A crystal with a chosen minimum direct gap from among crystals that contain lead

Using the unnamed code with r2SCAN+rVV10, we calculate the minimum direct gap of 9 crystals that contain lead, one at a time, until one reaches 3.885 eV within 0.100 eV.

From earlier calculations, the candidates have the following values of formation energy.

```
candidate           formation energy (eV/atom)
SnPbAs2 (R3m)                             0.00
Cs2MgPbBr6 (Pmm2)                        -1.84
ZrGePb2O6 (Amm2)                         -2.19
CaTi2PbO6 (P4/mmm)                       -3.02
CaHf2PbO6 (P4/mmm)                       -3.15
BaZr2PbO6 (P4/mmm)                       -3.19
CaZr2PbO6 (Cmmm)                         -3.15
MgCdPb2O4 (I4mm)                         -1.42
CaZr2PbO6 (P4/mmm)                       -3.08
```

In earlier results for crystals that contain lead, candidates with a higher formation energy were mostly those with a smaller minimum direct gap. This informs which one we try next.

We start with CaHf2PbO6, which gives 3.513 eV. The value is too low, and BaZr2PbO6, having a lower formation energy of -3.19 eV/atom, is therefore examined. It gives 3.922 eV. This is the crystal we were after, which completes the search.